This section seeks the biaxial strain in the (10-10) plane for which MnFeAs (P-62m) attains a volume per atom of 13.455 Å³, allowing a deviation of 0.040 Å³. The volume per atom is calculated with PET-OMat-S using UPET. Runs were possible at -3, -1.5, 0, +1.5 and +3 % only, and the discussion below is confined to these settings.

At 0 %, the initial calculation yields a value of 13.110 Å³.
At +3 %, the calculation gives 13.460 Å³. This setting was selected because the preceding value was too low and because stretching a crystal usually gives it more volume.
As this value is within the tolerance of the target, the search is concluded, having required two runs in total.
Between the runs, interpolation gives about +2.96 % as the setting at which the value would be exactly 13.455 Å³.